The task was to identify which of 10 crystals that contain carbon has a band gap of 3.30 eV within 0.10 eV. The band gap was computed successively for individual candidates with HSE06 in VASP. All structures used here were relaxed beforehand with r2SCAN. For all candidates, the mean atomic mass is known in advance, as listed below.

| candidate | structure | mean atomic mass (u) |
|---|---|---|
| LiAlC | half-Heusler | 15.3 |
| TaWSiC | R3m | 101.2 |
| LiInC | half-Heusler | 44.6 |
| Hf2InC | P6_3/mmc | 121.0 |
| Ti2VSiC4 | P3m1 | 27.9 |
| Zr2Hf2C3N | R-3m | 73.7 |
| Si5C | P3m1 | 25.4 |
| CaMgC4 | Cmmm | 18.7 |
| GeC | wurtzite | 42.3 |
| Al3GaC3 | Pm | 26.7 |

Earlier results for crystals that contain carbon show that those with a higher mean atomic mass mostly have a smaller band gap. This trend was used to guide the choice among the candidates.

The search started with Ti2VSiC4, whose band gap comes out as 0.00 eV.

To raise the result, we selected a crystal with a lower mean atomic mass: CaMgC4, at 18.7 u. Its calculation yields 3.27 eV.

With the tolerance met, this crystal is identified as the one sought.